Which of 12 crystals that contain selenium has a band gap of 1.86 eV, within 0.09 eV? We calculate the band gap one candidate at a time with RPBE in ABINIT. Before these calculations, all structures were relaxed with PBEsol.

Below is the mean atomic mass for all candidates, known before the search starts.

| candidate | mean atomic mass (u) |
|---|---|
| BaSeO4 (F-43m) | 46.7 |
| Ca4Te3Se (Pm-3m) | 77.8 |
| CdAg2SiSe4 (Aem2) | 84.0 |
| Zn2SeS (P6_3mc) | 60.4 |
| Li3TaTe2Se2 (F-43m) | 76.9 |
| Ba4Te3Se (Pm-3m) | 126.4 |
| Li3TaTe2Se2 (Cmm2) | 76.9 |
| Hg2SeS (P6_3mc) | 128.1 |
| ZrHf2TiSe8 (I-42m) | 94.0 |
| HfSe2 (fluorite) | 112.1 |
| Cd2SeS (P6_3mc) | 84.0 |
| CdAg2SiSe4 (I-4) | 84.0 |

For crystals that contain selenium, earlier calculations suggest that the mean atomic mass and the band gap tend to move in opposite directions: a higher mean atomic mass mostly means a smaller band gap. That guides which candidate to try. The first candidate is Cd2SeS, and its band gap comes out as 0.93 eV. Below the target. Zn2SeS (P6_3mc) has a lower mean atomic mass, 60.4 u, and gives 1.75 eV. That is too low, so a crystal with a lower mean atomic mass is next: BaSeO4, whose mean atomic mass is 46.7 u. It gives 3.62 eV. No candidate left to try has a mean atomic mass between 46.7 u and 60.4 u, which is where the results so far and the search rule place the wanted crystal. The search therefore ends without finding it. For reference, the closest value was 1.75 eV, for Zn2SeS (P6_3mc).